At which biaxial strain in the (11-20) plane does the band gap of MgO (wurtzite) come to 5.706 eV? The tolerance is 0.004 eV. Runs are done with PBE0@PBE in GPAW. The input structures had been relaxed with PBEsol first. The available settings are 0, +1, +2 and +3 %. No others can be run.

First setting 0 %. The value comes out as 5.793 eV. Run one was at an extreme setting. The value was above the target. Only one direction is left to search. +1 % was tried next. Result: 5.777 eV. The last step went the right way but not far enough. The next run is at +2 %. It gives 5.751 eV. The last two points on a straight line give about +3.7 % for the target. The run goes to +3 %, the nearest option, and gives 5.705 eV. This lies within the tolerance. The search ends.